RuO2 (rutile): choice of biaxial strain in the (110) plane for a target volume per atom

PBEsol calculations in the unnamed code are used to find the biaxial strain in the (110) plane that gives RuO2 (rutile) a volume per atom of 10.612 Å³. A result within 0.050 Å³ counts as a match. Runs are available only at -1.5, 0, +1.5 and +3 %.

The search starts at +1.5 %. The result there is 10.511 Å³.

The last result was too low. The choice of the next setting follows from the fact that stretching a crystal usually gives it more volume. That setting is +3 %. It yields 10.750 Å³. The results for +1.5 % and +3 % lie on either side of 10.612 Å³. These two settings are neighbours, so nothing lies between them. Neither is close enough. +1.5 % comes closest, with 10.511 Å³. Interpolating in a straight line gives about +2.1 %.